Searching crystals that contain hafnium for a chosen volume per atom

Here we have 11 crystals that contain hafnium. We want one whose volume per atom is 18.34 Å³, give or take 0.30 Å³. The runs use PW91 in VASP, one candidate at a time.

The mean atomic mass is already known for every candidate. The table lists it.

| candidate | structure | mean atomic mass (u) |
|---|---|---|
| HfTiN2 | P-6m2 | 63.6 |
| Hf2Ti2ZnAu | Cm | 119.2 |
| HfRuN2 | P-6m2 | 76.9 |
| ZrHfTi2N4 | Cmmm | 52.7 |
| HfO2 | rutile | 70.2 |
| HfPt | CsCl type | 186.8 |
| ZrHfSiO6 | P3m1 | 43.8 |
| ZrHfTiO6 | P3m1 | 46.0 |
| HfTiWC | P-6m2 | 105.6 |
| HfTiMoN3 | P3m1 | 60.7 |
| HfO2 | P4_2/nmc | 70.2 |

The mean atomic mass helps us here. In earlier results for crystals that contain hafnium, crystals with a higher mean atomic mass mostly also had a larger volume per atom. We begin with HfO2 (P4_2/nmc) and obtain 11.21 Å³. This lies below the target. So we move to a higher mean atomic mass. HfPt has 186.8 u and gives 18.53 Å³. So this is the crystal we were looking for.